We search 13 crystals that contain rhodium for a mean nearest-neighbour distance of 2.26 Å within 0.02 Å. The mean nearest-neighbour distance of each candidate is calculated separately with PET-OMat-S in UPET. The candidates and their known mean atomic masses are listed below.

```
candidate	mean atomic mass (u)
NbAlRhMo (P4mm)	80
MnRhS4 (P2_1/c)	48
RhRu9 (P-6m2)	101
TaNbRhRu5 (Pmm2)	110
Al8CoPtRh4Ru2 (I4mm)	68
Sr2RhO4 (I4/mmm)	49
Al2CoRh (P4/mmm)	54
Al5NiRh4 (P4/m)	61
Ti2Al3RhRu4 (P4mm)	68
Co3RhRu (Cm)	76
LiIn2Rh (Heusler)	85
Al3Co2Rh (P4/mmm)	50
Co9Rh2Ir (P-62m)	77
```

Earlier results are available for crystals that contain rhodium. They show that the mean nearest-neighbour distance mostly rises with the mean atomic mass, so a higher mean atomic mass points to a larger mean nearest-neighbour distance. This guides the selection.

1. Starting with Al8CoPtRh4Ru2, the result is 2.57 Å.
2. The value lies above the target. The next choice is MnRhS4, with a lower mean atomic mass of 48 u. It gives 2.26 Å.

The target is met by MnRhS4, at 2.26 Å. In total, two runs were made.